A search was made for the biaxial strain in the (0001) plane at which the minimum direct gap of AlInO3 (R3c) equals 2.677 eV to within 0.020 eV, using r2SCAN+D4 as implemented in VASP. The crystal structures used in these calculations had previously been relaxed with PBE. Calculations are available only at -2, -1, 0, +1 and +2 %, so the search is confined to these settings.

The first calculation, at 0 %, gives 2.888 eV. To learn how the value responds, a second run at +1 % follows the first, too high, result. It gives 2.783 eV. A linear estimate based on the two most recent runs places the target near +2.0 %, so the next calculation is made at +2 %, the closest available setting. It yields 2.666 eV. This lies within the tolerance, and the search ended there.